## Searching crystals of four elements for a target effective hole mass

Using VASP 6.6.1 with PBEsol, we calculate the effective hole mass of 11 crystals of four elements one at a time, until one reaches 3.67 mₑ within 0.05 mₑ.

The table below lists the minimum direct gap for each candidate, as known from earlier calculations.

| candidate | minimum direct gap (eV) |
|---|---|
| Zn2CdTeSe2 (P3m1) | 0.499 |
| Na2CaSiO4 (I-42m) | 4.426 |
| MgZnCd2O4 (Pm) | 0.489 |
| Al4GaAsP4 (R3m) | 1.736 |
| CsAgPb2Br6 (P4/mmm) | 1.372 |
| LaTi2AgO6 (P4/mmm) | 2.085 |
| ZnHgPI (Pmm2) | 1.156 |
| Na4ZnAsP (R3m) | 0.824 |
| TiSi2GeO8 (P-1) | 1.704 |
| Ba4NaBi3O (I4/mcm) | 0.674 |
| Zn2Cd2Te3Se (C2) | 0.764 |

Earlier results for crystals of four elements show that those with a larger minimum direct gap mostly have a larger effective hole mass. This guides the choice of candidates. We start with MgZnCd2O4, which gives 0.36 mₑ. Too low. Moving to a larger minimum direct gap, we try LaTi2AgO6 (2.085 eV) and get 1.43 mₑ. Since the result falls short, the next pick has a larger minimum direct gap: Na2CaSiO4 at 4.426 eV, yielding 3.69 mₑ. With this result, the crystal that was looked for is found after three runs.